On the pressure required for a given density of ZrHfMo4 (F-43m)

Calculations with PBEsol, performed in VASP, are used to determine the pressure at which ZrHfMo4 (F-43m) attains a density of 10.37 g/cm³, to within 0.05 g/cm³. The set of settings at which calculations were possible is limited to 0, 5, 10 and 15 GPa.

At 0 GPa, the initial run yields 10.23 g/cm³. Given that the present result is too low, and given that pressure raises the density, the appropriate next setting is 10 GPa. It gives 10.69 g/cm³. A linear estimate from the last two runs places the target near 3.0 GPa. The closest setting that can be used is 5 GPa, and there the value is 10.47 g/cm³. No setting satisfies the requirement. The target, 10.37 g/cm³, falls between the results obtained with the neighbouring settings 0 GPa and 5 GPa, and neither is within the tolerance. Setting 5 GPa comes nearest, with 10.47 g/cm³. Interpolating linearly between the two gives approximately 2.9 GPa.